## Crystals with the Heusler structure selected by their density

One by one, 11 crystals with the Heusler structure are calculated with SevenNet-0 in SevenNet, with the goal of finding a density of 8.49 g/cm³ within 0.20 g/cm³.

The table below lists the mean atomic mass of each candidate, which is already known.

\begin{tabular}{lr}
\hline
candidate & mean atomic mass (u) \\
\hline
HfNi2Sb & 104.4 \\
Ru2SiGe & 75.7 \\
MnGaCo2 & 60.6 \\
KTl2Bi & 164.2 \\
MgNi2Sn & 65.1 \\
MnFe2Si & 48.7 \\
Ni2CuSi & 52.3 \\
ZrNi2Sb & 82.6 \\
TiNi2Sb & 71.8 \\
LiLu2Pt & 138.0 \\
LiGa2Ni & 51.3 \\
\hline
\end{tabular}

The choice of candidates is guided by earlier results for crystals with the Heusler structure, in which a higher mean atomic mass usually came with a higher density.

1. A first calculation on ZrNi2Sb yields 8.70 g/cm³.
2. This is too high, so a crystal with a lower mean atomic mass is chosen next: Ru2SiGe, with a mean atomic mass of 75.7 u. It gives 9.34 g/cm³.
3. Contrary to the expected tendency, Ru2SiGe lies further from the target. The mean atomic mass alone does not decide the outcome, and we continue. Being above the target, this result leads us to LiGa2Ni, which has a lower mean atomic mass of 51.3 u. The calculation returns 6.57 g/cm³.
4. From a linear estimate based on the last two results, the target should lie at a mean atomic mass near 68.2 u. The nearest remaining candidate, MgNi2Sn at 65.1 u, gives 7.42 g/cm³.
5. Fitting a straight line to the last two results places the target at a mean atomic mass of about 82.5 u. Among those left, TiNi2Sb with 71.8 u comes closest, and the calculation returns 8.33 g/cm³.

Since this result falls within the tolerance, this is the crystal that was sought, found after five runs.